Calculations with PET-OMat-S in UPET are used to find out at which strain along [001] under uniaxial stress the mean nearest-neighbour distance of SrRuO3 (I4/mcm) equals 2.122 Å, within 0.001 Å. Only the following settings are available for runs: 0, +1, +2 and +3 %.

The run at +2 % comes first and gives 2.119 Å. Our current result is too low. We know that stretching a crystal usually moves its atoms apart, and this tells us to move to +3 %. There the value is 2.122 Å. The value falls within the tolerance, so no further runs are needed. In all, the search took two runs.